Task: find the biaxial strain in the (001) plane at which Pb4SeS3 (Pm-3m) has a band gap of 0.36 eV (tolerance 0.02 eV). Calculations are run with PBE in Quantum ESPRESSO 7.5. No settings other than -1.2, 0, +1.2 and +2.4 % can be run.

The search begins at 0 %, which gives 0.42 eV.

This is too high. The direction is not known from one run, so a second run is made at -1.2 %. It gives 0.33 eV.

No available setting reaches 0.36 eV within the tolerance. The target falls between the results at -1.2 % and 0 %, two neighbouring settings. Of these, -1.2 % is closer, with 0.33 eV. A linear estimate between the two results places the target at about -0.8 %.